# Which of the crystals of four elements has the wanted formation energy?

We looked for a crystal among 11 crystals of four elements whose formation energy is -1.24 eV/atom, with a tolerance of 0.07 eV/atom. Each candidate was calculated in turn with r2SCAN in VASP 6.6.1.

For every candidate the mean atomic mass is already known, and we list it here.

| candidate | structure | mean atomic mass (u) |
|---|---|---|
| KInTeS | Pmm2 | 78.4 |
| Zr2Hf2CN3 | C2/m | 74.2 |
| Li4TaNb3O12 | R3 | 34.0 |
| TaNb3P2N2 | Pm | 68.7 |
| YSc2In2N5 | R3m | 47.8 |
| Al2GaB3As6 | P3m1 | 50.5 |
| Ca12SiSn3O4 | Im-3m | 46.5 |
| Cr2TlBiO6 | Pmm2 | 61.3 |
| MgZnCd2O4 | P1 | 47.3 |
| HfGeSn2Sb4 | Cm | 121.9 |
| Nb3AlAgMo3 | Pmm2 | 87.7 |

Earlier results for crystals of four elements show that those with a higher mean atomic mass mostly have a higher formation energy. We used this to guide which candidate to try.

1. The first candidate is Al2GaB3As6, and its formation energy comes out as -0.09 eV/atom.
2. This is too high, so next we tried a crystal with a lower mean atomic mass: Li4TaNb3O12, whose mean atomic mass is 34.0 u. It gives -2.89 eV/atom.
3. A linear estimate based on the last two results gives a mean atomic mass of about 43.7 u. Of the remaining crystals, Ca12SiSn3O4 is closest at 46.5 u, and its result is -1.77 eV/atom.
4. Drawing a straight line through the two latest results, we expect the target near a mean atomic mass of 52.4 u. The closest remaining candidate is YSc2In2N5 at 47.8 u, which gives -1.24 eV/atom.

So this is the crystal we were looking for.